Target: a minimum direct gap of 0.63 eV for Bi3SbTe6 (R3m), give or take 0.01 eV. The setting to find is the biaxial strain in the (0001) plane. Calculations are done with HSE03 in VASP 6.6.1. Before these calculations, the structures had been relaxed with r2SCAN+D3(BJ). The available settings are -1.5, -1, -0.5 and 0 %. There are no runs at any other setting.

The first calculation, at -0.5 %, yields 0.59 eV. -1 % next, since the result is too low and a single run shows no direction. It gives 0.63 eV. That is close enough to 0.63 eV, within the tolerance, so the search ends after two runs.